Using VASP 6.6.1 with rSCAN, we calculate the density of 14 crystals that contain zirconium one at a time, until one reaches 5.76 g/cm³ within 0.10 g/cm³. We already know the mean atomic mass of each crystal, and the table gives these values.

```json
[
  {"candidate": "ZrTiGe2O6 (I4mm)", "mean atomic mass (u)": 38.03},
  {"candidate": "ZrSiC2 (R3m)", "mean atomic mass (u)": 35.83},
  {"candidate": "ZrTiPb2O6 (I4mm)", "mean atomic mass (u)": 64.95},
  {"candidate": "Zr3N4 (Fd-3m)", "mean atomic mass (u)": 47.10},
  {"candidate": "ZrC (zinc blende)", "mean atomic mass (u)": 51.62},
  {"candidate": "Ba3Zr2TiO9 (P-3m1)", "mean atomic mass (u)": 52.42},
  {"candidate": "ZrTi2Si2Ge (Cmmm)", "mean atomic mass (u)": 52.63},
  {"candidate": "Zr3HfO8 (P-4m2)", "mean atomic mass (u)": 48.35},
  {"candidate": "Zr2CN (R-3m)", "mean atomic mass (u)": 52.12},
  {"candidate": "Zr2SnPb3O9 (Amm2)", "mean atomic mass (u)": 71.12},
  {"candidate": "ZrTi2VSi8 (Pmm2)", "mean atomic mass (u)": 38.55},
  {"candidate": "ZrTi2NbSi8 (Pmm2)", "mean atomic mass (u)": 42.05},
  {"candidate": "Sr2ZrTiO6 (P4mm)", "mean atomic mass (u)": 41.03},
  {"candidate": "ZrSiO4 (I4_1/amd)", "mean atomic mass (u)": 30.55}
]
```

Earlier results for crystals that contain zirconium show that those with a higher mean atomic mass mostly have a higher density. We use this to guide the choice of candidates. The calculation for Ba3Zr2TiO9 comes first and gives 6.19 g/cm³. This is too high, so we turn to a crystal with a lower mean atomic mass: Zr3HfO8, whose mean atomic mass is 48.35 u. It gives 7.19 g/cm³. This result for Zr3HfO8 lies further from the target, which the rule of thumb did not predict. So the mean atomic mass is only part of the picture, and we carry on. We are above the target, and a crystal with a lower mean atomic mass comes next: ZrSiC2, at 35.83 u. Its result is 4.47 g/cm³. The last two results give a linear estimate. The target should lie at a mean atomic mass of about 41.77 u. Among those left, ZrTi2NbSi8 is closest at 42.05 u. It yields 4.65 g/cm³. We are below the target, and a crystal with a higher mean atomic mass comes next: Zr3N4, at 47.10 u. Its result is 5.75 g/cm³. This is close enough to the target, so we have found the crystal in question.